Biaxial strain in the (0001) plane as a control on the mean nearest-neighbour distance of Al5GaAs5P (P3m1)

We search for the biaxial strain in the (0001) plane that brings the mean nearest-neighbour distance of Al5GaAs5P (P3m1) to 2.6145 Å within 0.0020 Å, using PBE in VASP. Runs are available at -2.25, -1.5, -0.75 and 0 % and at no other setting.

A first calculation at 0 % gives 2.6277 Å. It is known that stretching a crystal usually moves its atoms apart. As the present result is too high, the search continues with -0.75 % and finds 2.6181 Å. The step helps but not enough. A run further on, at -1.5 %, returns 2.6096 Å. No available setting meets the tolerance. The neighbouring settings -1.5 % and -0.75 % bracket the target of 2.6145 Å, yet both miss it. Of the two, -0.75 % comes closest at 2.6181 Å. Linear interpolation places the target at about -1.07 %.

The table that follows summarizes the runs above, ordered as we make them.

\begin{tabular}{lr}
\hline
strain (\%) & mean nearest-neighbour distance (Å) \\
\hline
0 & 2.6277 \\
-0.75 & 2.6181 \\
-1.5 & 2.6096 \\
\hline
\end{tabular}